### On the thickness of a hydrogen-capped film with (001) faces needed for a given minimum direct gap in Si (diamond)

Calculations with PBEsol in GPAW 26.7.0 are used to find at which thickness of a hydrogen-capped film with (001) faces the minimum direct gap of Si (diamond) comes to 0.779 eV, within 0.050 eV. Runs could be performed at 5.4, 10.9, 16.3 and 21.8 Å and at no other settings.

Starting at 5.4 Å, the value obtained is 1.925 eV.

With the first run placed at the extreme end of the range and its result too high, the search could only move in one direction. 16.3 Å was therefore tried next, giving 0.805 eV. So 16.3 Å is the answer, with a value of 0.805 eV, found after two runs.